The target is a change in volume per atom of 6.140 %, with a tolerance of 0.300 %, and the candidates are 11 point defects in crystals that contain zirconium. Their change in volume per atom is calculated one by one with rev-vdW-DF2 in VASP 6.6.1. Earlier calculations provide the distance to the site's neighbours of each candidate, and the table below summarises them.

```
candidate   crystal structure                                              defect  mean distance to neighbours (Å)
ZrWTe2Se2                P3m1                          Ga-doped, cell of 24 atoms                             2.77
ZrHfSe4                 P-3m1  6.25% Br, +1.5% biaxial strain in the (0001) plane                             2.82
ZrVSe2S2                P-3m1                                              25% As                             2.50
ZrSn3S8                  C2/m                                            12.5% Sb                             2.90
ZrSe2               CdI2 type                           Y-doped, cell of 27 atoms                             2.81
ZrHf2Se3S3               P3m1                          Cl-doped, cell of 36 atoms                             2.68
ZrMoS4                  P-6m2                          Bi-doped, cell of 24 atoms                             2.71
ZrSe3                  P2_1/m                                              25% La                             3.02
ZrCl3                P6_3/mcm    25% Hf, +1.6% biaxial strain in the (0001) plane                             2.51
ZrHfTe2Se2              P-3m1                          Ti-doped, cell of 24 atoms                             2.80
ZrTe2               CdI2 type                          Hf-doped, cell of 27 atoms                             2.88
```

Earlier results suggest a useful rule for point defects in crystals that contain zirconium: where the distance to the site's neighbours is larger, the change in volume per atom is mostly larger as well. The search followed this rule in choosing candidates.

As a starting point, ZrHfSe4 with 6.25% Br is calculated, giving a change in volume per atom of 0.461 %. The value falls short of the target, and the search therefore moves to a larger distance to the site's neighbours. For ZrSe3 with 25% La, with a distance to the site's neighbours of 3.02 Å, the result is 6.115 %. This crystal is therefore the one that was sought, found after two runs.